The question is which of 12 crystals that contain niobium has a formation energy within 0.0400 eV/atom of -0.2967 eV/atom. Calculations with PET-OMAD-S in UPET 0.3.1 are made for one candidate after another. The table below lists the volume per atom for each candidate. The values come from earlier calculations.

| candidate | volume per atom (Å³) |
|---|---|
| ZrNb2Mo3N6 (P3m1) | 10.41 |
| TiNb2CN2 (Pm) | 11.11 |
| TaNb2P3 (P-3m1) | 15.90 |
| NbMoSi (P-62m) | 15.14 |
| TaNbMo2 (Cmmm) | 16.33 |
| HfNbV2N4 (P-6m2) | 9.62 |
| HfNb2Mo3N6 (P-6m2) | 10.24 |
| TaNb2Ru3 (P4/mmm) | 15.49 |
| Ta3Nb5N8 (Imm2) | 10.44 |
| NbAl2Ru (I-4m2) | 14.98 |
| NbSiAs (P4/nmm) | 15.88 |
| Nb2SiC (Pmmn) | 13.89 |

For crystals that contain niobium, earlier results link volume per atom and formation energy. Those with a larger volume per atom mostly have a higher formation energy. This relation guides the choice. The first candidate, TiNb2CN2, gives -1.0034 eV/atom. A result that is too low calls for a larger volume per atom. The candidate TaNb2Ru3 has 15.49 Å³. It yields -0.2237 eV/atom. A straight line through the last two points indicates a volume per atom of about 15.08 Å³, and NbMoSi, whose volume per atom of 15.14 Å³ is the nearest among the rest, returns -0.6009 eV/atom. The three runs did not yield a crystal that meets the target of -0.2967 eV/atom. On the basis of the results and the search rule, such a crystal would have a volume per atom between 15.14 Å³ and 15.49 Å³. There is no remaining candidate in that range. The closest value obtained was -0.2237 eV/atom, for TaNb2Ru3.